We look for an ionisation energy of 4.61 eV, within 0.10 eV, among 9 films with (100) faces, calculating one candidate at a time with r2SCAN in GPAW.

From earlier calculations we already know the band gap for each candidate:

| candidate | crystal structure | film | band gap (eV) |
|---|---|---|---|
| SiGe3(100) | C2/m | 13.0 Å, H-capped | 0.999 |
| GeSnO4(100) | I-4m2 | 3.9 Å | 2.878 |
| ZrGeO4(100) | Cmmm | 13.1 Å | 1.599 |
| Mg4ZnO5(100) | C2/m | 8.6 Å | 0.527 |
| Pb2SeS(100) | P4/nmm | 8.6 Å | 1.405 |
| SrHBr(100) | P4/nmm | 8.4 Å | 4.460 |
| KMgBi(100) | P4/nmm | 7.3 Å | 0.744 |
| Ga2SeS(100) | Pmn2_1 | 9.3 Å | 1.429 |
| HfGeO4(100) | Cmmm | 9.7 Å | 1.194 |

In earlier results for films with (100) faces, the ionisation energy mostly rises with the band gap, so a larger band gap points to a higher ionisation energy. This guides our choice.

We start with KMgBi(100). Its ionisation energy comes out as 3.70 eV. That is too low, so the next crystal should have a larger band gap: Pb2SeS(100), with 1.405 eV. It gives 4.71 eV. So this is the crystal we wanted, found after two runs.